Task: find the biaxial strain in the (001) plane that gave MoSi2 (I4/mmm) a strain normal to the plane of 0.4 %, to within 0.1 %. The calculations were done with PBEsol in the unnamed plane-wave code. Runs could be carried out only at -2.4, -1.2, +1.2 and +2.4 %, so the search was restricted to these settings.

A first run was made at +1.2 %. It gave -0.4 %.

The result so far was too low. Since a crystal that is stretched in a plane usually gets thinner across it, the next run used -1.2 %, which gave 0.5 %.

This was within the tolerance of the target, and the search ended after two runs.

Between the runs, interpolation gave about -0.93 % as the setting for exactly 0.4 %.